## Matching a target formation energy among crystals of space group R-3m that contain nitrogen

To identify which of 10 crystals of space group R-3m that contain nitrogen has a formation energy of -0.839 eV/atom within 0.090 eV/atom, we calculate the candidates one at a time with optB88-vdW in VASP. For each candidate, the volume per atom is known from earlier calculations and appears in the table below.

```
candidate,volume per atom (Å³)
YGaN2,12.149
Hf2CN,12.112
GaAlN2,9.028
GaBiN2,13.341
Sr2N,28.997
Hf4TiN5,11.267
Ca2N,23.423
Zn2N,12.584
Zr4TiN5,11.639
ScGaN2,10.557
```

We rely on earlier results for crystals of space group R-3m that contain nitrogen, in which a larger volume per atom mostly accompanies a higher formation energy, to select among the candidates.

Starting with Hf4TiN5, we find a formation energy of -1.956 eV/atom. To bring the value up, we select Ca2N, whose volume per atom of 23.423 Å³ is larger, and obtain -0.971 eV/atom. The value falls short of the target, and we choose Sr2N, whose volume per atom is larger at 28.997 Å³. It gives -0.749 eV/atom. This crystal meets the requirement, and no further candidates need checking.